### Screening crystals of space group Amm2 for a given Debye temperature

The aim is to find, among 15 crystals of space group Amm2, one whose Debye temperature equals 169 K within 10 K. Candidates are calculated one at a time with SevenNet-0, using SevenNet 0.13.0. The table below gives the known mean atomic mass for every candidate.

| candidate | mean atomic mass (u) |
|---|---|
| SiGe6Pb | 83.88 |
| K2CuAuO4 | 50.34 |
| Ca2NbBiO6 | 47.80 |
| TiTaNbCo9 | 71.01 |
| Sr2NbBiO6 | 57.31 |
| YTaPt2 | 165.00 |
| BaCaSn2O6 | 51.08 |
| Zr2VRu3Si3 | 68.98 |
| MnNi2Pd3Ge3 | 78.83 |
| KTiSn2O6 | 42.04 |
| Si3Ge4Pb | 72.75 |
| Ga4As3P | 66.83 |
| MgZr4ZnO10 | 38.41 |
| CaZr2PbO6 | 52.57 |
| BaCaTi4Pb2O12 | 48.76 |

The choice of candidates follows a trend from earlier results for crystals of space group Amm2: a higher mean atomic mass mostly comes with a lower Debye temperature. As the first candidate, MgZr4ZnO10 has a Debye temperature of 456 K. The value is too high. We therefore turn to SiGe6Pb, whose mean atomic mass is higher at 83.88 u, and obtain 163 K. The search is thus complete after two runs, with this crystal as the result.